Target: defect formation energy = 1.3 eV ± 0.1 eV. Candidates: 10 point defects in crystals that contain gallium. Method: PBEsol in GPAW, one candidate per run.

For each candidate, the maximum shift of a host atom is available from earlier calculations. The values are these:

| candidate | crystal structure | defect | max. shift of a host atom (Å) |
|---|---|---|---|
| AlGa4As5 | I-4 | Al-on-Ga antisite, cell of 30 atoms | 0.01 |
| Ga4TeSeS2 | – | S vacancy (site 1 of 2), sheet, cell of 31 atoms | 0.36 |
| ScAl2GaSe6 | R3 | Ga-on-Al antisite (site 1 of 2), cell of 40 atoms | 0.05 |
| Ga3AlAs4 | Pmm2 | Al-on-As antisite (next to 2 Al and 2 Ga), cell of 32 atoms | 0.11 |
| Li2GaRh | F-43m | Ga vacancy, cell of 31 atoms | 0.41 |
| Ga6TeSe5 | – | Ga vacancy (next to 1 Ga, 2 Se and 1 Te), sheet, cell of 35 atoms | 1.42 |
| YGa3 | Cu3Au type | Ga vacancy, cell of 31 atoms | 0.05 |
| Ga2TeS2 | I4_1md | Cu interstitial, cell of 31 atoms | 0.12 |
| Ga2CuAgSe4 | I-4 | Ag vacancy, cell of 31 atoms | 0.23 |
| Al2Ga2PdGe | R3m | Ga-on-Al antisite (10-fold site), cell of 24 atoms | 0.03 |

For point defects in crystals that contain gallium, earlier results indicate that the defect formation energy is mostly higher where the maximum shift of a host atom is larger. The search uses this as a guide.

The first run, on the Ga vacancy in Ga6TeSe5, yields 2.1 eV.

The value is above the target, which calls for a smaller maximum shift of a host atom. The S vacancy in Ga4TeSeS2, at 0.36 Å, gives 3.2 eV.

The result for the S vacancy in Ga4TeSeS2 does not follow the rule of thumb and moves away from the target. The maximum shift of a host atom alone does not govern the outcome. The search continues. Since the value lies above the target, the Al-on-Ga antisite in AlGa4As5 is chosen for its smaller maximum shift of a host atom of 0.01 Å. It yields -0.2 eV.

A linear estimate gives about 0.16 Å for the maximum shift of a host atom required. Among the candidates not yet calculated, the Cu interstitial in Ga2TeS2 is closest at 0.12 Å. Its result is 1.3 eV.

This crystal is the one sought, and the search ends after four runs.